The question is simple to state: what biaxial strain in the (111) plane gives ScAl (CsCl type) a mean nearest-neighbour distance of 2.8829 Å, to within 0.0009 Å? Calculations with PBEsol in the unnamed code provide the answer. I can only run the calculation at the following settings: 0, +1.5, +3 and +4.5 %.

I begin at +3 %, which gives 2.8856 Å.

The value so far is too high, but I do not yet know which way to go. A second run at +4.5 % gives 2.8811 Å.

No setting meets the tolerance. The target of 2.8829 Å lies between the results for +3 % and +4.5 %, which are neighbours, but neither is close enough. The closest is +4.5 %, with 2.8811 Å. A straight line between the two results reaches the target at about +3.9 %.